## Which of the crystals of space group R3m has the wanted volume per atom

Question: which of 14 crystals of space group R3m has a volume per atom of 11.743 Å³, within 0.700 Å³? The volume per atom is calculated with PET-OMat-S in UPET 0.3.1, one candidate at a time. The mean atomic mass is known for all candidates and is given here.

```
candidate  mean atomic mass (u)
CuAgBr2                    82.8
ZrAgS2                     65.8
CdRuP2                     68.9
NaCrSeS                    46.5
ScNbCS                     45.5
Cd5Te3Se2                 110.3
Co2NiCu                    60.0
AlAuSeS                    83.7
Si7Sn                      39.4
AlBSbAs                    58.6
CdSnTeSe                  109.4
WSi4C5                     35.6
CdPbTeSe                  131.5
Mo3N2                      63.2
```

Trend for crystals of space group R3m: higher mean atomic mass, mostly larger volume per atom. Used to guide the search.

CdPbTeSe is calculated first. It gives 29.311 Å³. The result is above the target. Co2NiCu has a lower mean atomic mass (60.0 u) and is tried next. It gives 11.049 Å³. This crystal meets the target. Done.